### Share of Ga replaced by In required for a given longitudinal speed of sound of Ga5As3P2 (Imm2)

This section determines the share of Ga replaced by In required for Ga5As3P2 (Imm2) to reach a longitudinal speed of sound of 4.379 km/s within 0.030 km/s. All runs were performed in UPET 0.3.1 at the PET-OMat-S level. Calculations are available only at 40, 60, 80 and 100 %.

The first setting tested was 60 %, giving 4.461 km/s. The value exceeds the target, and with a single point the direction of change is unknown. A second calculation at 100 % gave 4.214 km/s. Joining the last two results by a straight line puts the target at roughly 73 %. At 80 %, the nearest available setting, the result was 4.334 km/s. No setting meets the target. The target of 4.379 km/s lies between the results for the neighbouring settings 60 % and 80 %, but neither is within the tolerance. The closest result, 4.334 km/s, was obtained with 80 %. Linear interpolation between the two results reaches the target at about 73 %.